### BN (single layer): ionisation energy against biaxial strain in its plane

We look for the biaxial strain in its plane at which BN (single layer) has an ionisation energy of 5.95 eV. A deviation of up to 0.01 eV is accepted. Each run is a PBEsol calculation with ABINIT 10.8.3. Only the settings 0, +0.75, +1.5 and +3 % are available for runs.

At +3 %, the first calculation gives 6.01 eV. Run one sat at the edge of the available settings. The value it gave was too high. So the search can only move one way from here. Next up is +0.75 %, which gives 5.93 eV. Drawing a straight line through the last two results gives about +1.31 %. The next run is at +1.5 %, the nearest option. The result is 5.95 eV. That is within the tolerance of the target. The search ends here.